**Steering PbSe (rock salt) towards a target in-plane stress through the biaxial strain in the (110) plane**

The aim here is to find the biaxial strain in the (110) plane at which PbSe (rock salt) has an in-plane stress of -2.65 GPa, give or take 0.20 GPa, using calculations with PBEsol in VASP. Any answer has to come from a short list, since runs are available at -2.4, -1.2, +1.2 and +2.4 % and nowhere in between.

At +1.2 %, the starting point, the result is 1.16 GPa. So far the value is too high. Since more stretching needs more tensile stress, the next setting to try is -1.2 %, which gives -1.27 GPa.

A linear estimate from the last two runs points to roughly -2.6 %, so the next run is at -2.4 %, the nearest available, giving -2.67 GPa. Close enough to the target of -2.65 GPa, that result ends the search.

Below, the runs are listed one by one, in the same order as they were performed.

| strain (%) | in-plane stress (GPa) |
|---|---|
| 1.2 | 1.16 |
| -1.2 | -1.27 |
| -2.4 | -2.67 |